The goal is a density of states near the Fermi level of 0.70 states/eV per atom, within 0.05 states/eV per atom, among 14 films that contain barium. We calculate candidates one by one with PBEsol in Quantum ESPRESSO. The following table gives the mean nearest-neighbour distance of the candidates, taken from earlier calculations.

```
candidate       crystal structure                     film  mean nearest-neighbour distance (Å)
BaSr(010)                    Cmmm                    6.7 Å                               4.0037
BaIn4(100)                 I4/mmm                    7.4 Å                               3.1139
BaMnAu2(110)               P4/mmm                    9.7 Å                               2.8616
Ba2N(11-20)                  R-3m                    9.8 Å                               2.5205
BaFe2S2O(100)                Pmmn                    7.7 Å                               2.0734
Ba2LiOsO6(110)              Fm-3m                    8.6 Å                               2.0545
BaTl2(11-20)             P6_3/mmc                   10.5 Å                               3.2688
BaCa(110)               CsCl type                   16.4 Å                               3.9217
BaPtSi(001)                 P2_13                   13.3 Å                               2.5920
KBaSr2(010)                     –   13 Å, K at the surface                               4.0772
BaCoNiAs2(100)              I-4m2                    4.0 Å                               2.4197
BaMn2SbP(101)                   –   7 Å, Sb at the surface                               2.4789
Ba2Ca5(100)                  C2/m                   19.7 Å                               3.8269
BaSr2La(010)                    –  13 Å, La at the surface                               3.8672
```

Among films that contain barium, a larger mean nearest-neighbour distance mostly goes with a higher density of states near the Fermi level, according to earlier results. This guides which candidate we try.

For BaSr(010), the first candidate, we get 1.39 states/eV per atom.

This is too high, so we move to a crystal with a smaller mean nearest-neighbour distance: BaMnAu2(110), with 2.8616 Å. It gives 0.67 states/eV per atom.

This crystal meets the target of 0.70 states/eV per atom, so the search ends after two runs.